We want to find the biaxial strain in the (001) plane at which the volume per atom of MoB (I4_1/amd) comes to 10.063 Å³, to within 0.010 Å³, and use PET-OMAD-S calculations in UPET for this purpose. The calculations can only be run at the following settings: -2.4, -1.6, -0.8 and 0 %.

At −1.6 %, the starting point, the result is 9.974 Å³. As stretching a crystal usually gives it more volume, and the present value is too low, the search moves towards −0.8 %. With this setting we obtain 10.067 Å³. The result therefore meets the target of 10.063 Å³ within the tolerance, and we end the search. An interpolation between the runs suggests that the value would be exactly 10.063 Å³ at about −0.834 %.